Exercise: which of 9 crystals that contain germanium has a band gap of 0.452 eV, within 0.100 eV? The band gap is calculated with r2SCAN in VASP 6.6.1, one candidate at a time. Earlier calculations give the mean nearest-neighbour distance of each candidate. They are listed below.

```
candidate	mean nearest-neighbour distance (Å)
Hf3GeO8 (P2/m)	1.994
HfPtGe (half-Heusler)	2.654
Zr2SiGe (Immm)	2.732
Ge8Te3Se2S3 (C2/m)	2.635
Si2Ge2SnPb (Cm)	2.481
SiGeSnO6 (P2)	1.686
CuAgHgGeSe4 (I-4)	2.467
Si4Ge3Sn5 (P3m1)	2.522
CdGeAsP (I2_12_12_1)	2.429
```

Earlier results for crystals that contain germanium show that those with a larger mean nearest-neighbour distance mostly have a smaller band gap. We use this to choose the next candidate. The search begins with Si4Ge3Sn5, which gives 0.000 eV. This is too low. So we pick a crystal with a smaller mean nearest-neighbour distance: CdGeAsP, with 2.429 Å. It gives 0.649 eV. Draw a straight line through the last two points. It meets the target near a mean nearest-neighbour distance of 2.457 Å. The closest remaining candidate is CuAgHgGeSe4 (2.467 Å). The result is 0.000 eV. The results so far and the search rule place the wanted mean nearest-neighbour distance between 2.429 Å and 2.467 Å. None of the untried candidates has a mean nearest-neighbour distance in that range. The closest result was that of CdGeAsP, at 0.649 eV. The search ends here after three runs.